Finding the strain along [001] under uniaxial stress that gives Ca (fcc) the wanted mean nearest-neighbour distance

I want to find the strain along [001] under uniaxial stress at which the mean nearest-neighbour distance of Ca (fcc) reaches 3.9131 Å, within 0.0020 Å, using MEAM calculations in LAMMPS 22 Jul 2025. Runs are possible at -3, -2, -1 and 0 % and at no other setting.

First setting tried: 0 %. Result: 3.9460 Å.
Result is too high. From physics, stretching a crystal usually moves its atoms apart. Next I ran −2 %, and it gave 3.9234 Å.
The linear estimate from the last two runs is about −2.9 %. I used −3 %, the closest setting, and got 3.9129 Å.
Close enough to 3.9131 Å. Search done.